Screening crystals that contain zirconium for a set value of band gap

Candidates from a set of 9 crystals that contain zirconium are calculated in turn, with MS2 in GPAW, until one has a band gap within 0.20 eV of 1.87 eV. Prior to the calculations, each structure was relaxed using PBEsol. The table gives the known mean atomic mass for every candidate.

| candidate | structure | mean atomic mass (u) |
|---|---|---|
| ZrO2 | P4_2/mnm | 41 |
| ZrSiO4 | I4_1/amd | 31 |
| ZrHfO4 | P-4m2 | 56 |
| ZrHfSiO6 | P1 | 44 |
| PbZrO3 | I4/mcm | 69 |
| ZrHfN2 | P-6m2 | 74 |
| BaZrAl2O6 | P4/mmm | 38 |
| Zr2InBiTe2 | P-4m2 | 127 |
| ZrTiPb2O6 | Pmm2 | 65 |

Among crystals that contain zirconium, a higher mean atomic mass has mostly gone with a smaller band gap in earlier results. The choice of candidates follows this.

For the first candidate, ZrO2, the calculated band gap is 3.99 eV. The result exceeds the target. The next candidate should have a higher mean atomic mass, and ZrHfN2, at 74 u, is chosen. It yields 0.00 eV. The last two results, taken on a straight line, point to a mean atomic mass near 59 u. The next candidate is therefore ZrHfO4, at 56 u, which gives 4.64 eV. A value above the target calls for a higher mean atomic mass. The choice is PbZrO3, whose mean atomic mass is 69 u, and its result is 2.05 eV. This crystal fulfils the condition. The search ends after four runs.